The question here is simple: which strain along [111] under uniaxial stress gives BP (zinc blende) a density of 3.06 g/cm³, to within 0.01 g/cm³? We answer it step by step with PBEsol calculations in Quantum ESPRESSO 7.5. You cannot pick any setting you like, though. A run can be carried out at -2.4, -1.2, 0, +1.2 and +2.4 % only.

Starting at 0 %, we obtain 3.00 g/cm³. With the value currently too low, we can use the fact that stretching a crystal usually lowers its density. This points us to -1.2 %, which gives 3.03 g/cm³. The last two runs define a straight line, which crosses the target near -2.4 %. The closest setting on offer is -2.4 %. It gives 3.06 g/cm³. The result is close enough to the target value of 3.06 g/cm³, so no further runs are needed.